The question here is which biaxial strain in the (001) plane brings the density of Rb2SnO2 (P2_12_12_1) to 4.16 g/cm³, within 0.01 g/cm³. We answer it with PBE calculations in the unnamed code. Results can be obtained for -1.5, -1, -0.5 and 0 % and nothing in between.

To begin with, a run at −1 % gives 4.20 g/cm³. Physics gives a clear hint here, since stretching a crystal usually lowers its density. As the value so far is too high, the next step is 0 %, which yields 4.13 g/cm³. On a straight line through the last two points, the target sits at about −0.43 %. The closest setting available is −0.5 %, with a result of 4.16 g/cm³. That is within the tolerance, so the search ends here after three runs.